Target: a volume per atom of 33.407 Å³ within 0.800 Å³, among 14 crystals of three elements. Each candidate was calculated individually with r2SCAN+D3(BJ) using VASP. Each candidate is listed below with its mean atomic mass, which was available before the search.

```
candidate  structure  mean atomic mass (u)
As2Te2Se        R-3m                  96.8
AlAgO2          R-3m                  41.7
Sn3SeS5         P3m1                  66.2
BiTeBr          Pnma                 138.8
Sb4Te3Se3         Pm                 110.7
ScHO2         Cmc2_1                  19.5
WMoTe4        Pmn2_1                 131.7
HfTeSe        P6_3mc                 128.4
B2AsN             Cm                  27.6
ZrPtSe4         P2/m                 100.4
BiSbS3           R3m                  85.4
Hf4SeS7         P3m1                  84.8
CdZnS2          P3m1                  60.5
Al3B5Sb8        P3m1                  69.3
```

Earlier results for crystals of three elements show that those with a higher mean atomic mass mostly have a larger volume per atom. This trend guided the choice of candidates. The search starts with CdZnS2, which gives 22.051 Å³. The value lies below the target. Sb4Te3Se3, whose mean atomic mass is higher at 110.7 u, was calculated next and gives 29.912 Å³. A straight line through the last two results puts the target at a mean atomic mass of about 133.0 u. Of the remaining candidates, WMoTe4 (131.7 u) comes nearest and gives 25.950 Å³. The result for WMoTe4 moved away from the target, contrary to the rule of thumb, so the mean atomic mass alone does not determine the outcome. The search was continued. To raise the result, a candidate with a higher mean atomic mass was selected: BiTeBr, with 138.8 u. It gives 33.663 Å³. This crystal is the one sought, and the search ends after four runs.